The target is a band gap of 0.47 eV, with a tolerance of 0.07 eV, among 15 crystals that contain gallium. Each candidate is calculated in turn with r2SCAN+D3(BJ) in VASP 6.6.1. Each candidate's mean nearest-neighbour distance comes from earlier calculations and is shown in the following table.

```
candidate	structure	mean nearest-neighbour distance (Å)
AlGaInAs3	P3m1	2.470
Ga2GeTe4	R-3m	2.742
Al4Ga2Sb3P3	Pm	2.450
GaSb	wurtzite	2.638
GaSb	zinc blende	2.641
Al4Ga2Sb3As3	Pm	2.513
GaIn3Se4	P3m1	2.600
GaIn2Se2S2	P3m1	2.483
GaBPN	R3m	1.768
GaInSeS	P-6m2	2.479
GaAuO2	P4/mmm	2.067
GaSbTeSe2	P3m1	2.765
Ga2SeS	Imm2	2.362
GaBAsN	Amm2	1.674
GaSbTe2Se	R3m	2.835
```

Earlier results for crystals that contain gallium show that those with a larger mean nearest-neighbour distance mostly have a smaller band gap. This guides the choice of candidates.

First in line is AlGaInAs3, with a band gap of 0.69 eV.

With the result too high, GaIn3Se4 follows, having a larger mean nearest-neighbour distance of 2.600 Å. It gives 0.78 eV.

This does not fit the rule of thumb: the result for GaIn3Se4 is further from the target, showing that mean nearest-neighbour distance alone does not settle it. The search continues. Since the value is above the target, a candidate with a larger mean nearest-neighbour distance is chosen: GaSbTeSe2, at 2.765 Å. Its result is 0.00 eV.

Following a straight line through the previous two results, a mean nearest-neighbour distance of about 2.666 Å should hit the target. The candidate nearest to that is GaSb (zinc blende) (2.641 Å), giving 0.52 eV.

This is the crystal that was looked for, so the search ends here.